Which of 11 crystals of space group R-3m has a minimum optical phonon frequency of 134 cm⁻¹, within 5 cm⁻¹? To find out, we run PBEsol calculations in the unnamed plane-wave code, one candidate per run. Earlier calculations have the volume per atom for all the candidates, listed below.

```
candidate    volume per atom (Å³)
La2Ag17                     19.08
Zr3Ge3N8                    11.80
HfZn3Ga3                    17.43
LaCuO2                      17.68
GeBi2Te2Se2                 27.63
TaSiC2                       9.68
Ti3Mo2                      15.71
LuTlSe2                     26.78
Sn2SeS3                     23.97
KCd4P3                      23.74
Zr4C3O                      12.58
```

So for crystals of space group R-3m, earlier results say the volume per atom and the minimum optical phonon frequency mostly move in opposite directions. A larger volume per atom tends to mean a lower minimum optical phonon frequency, and we pick on that basis. Our first calculation is for GeBi2Te2Se2, which comes to 35 cm⁻¹. The result lies below the target. The next candidate therefore has a smaller volume per atom, namely Ti3Mo2 at 15.71 Å³, and gives 152 cm⁻¹. A linear estimate from the last two results suggests a volume per atom of roughly 17.54 Å³. The nearest remaining candidate is HfZn3Ga3, with 17.43 Å³, and it gives 55 cm⁻¹. Between 15.71 Å³ and 17.43 Å³: that's the volume per atom the wanted crystal should have, judging by the results and the rule we followed. Unfortunately, none of the untried candidates has a volume per atom in that interval, so there's nothing left to pick. Of the three runs we made, the one that got nearest was for Ti3Mo2, at 152 cm⁻¹.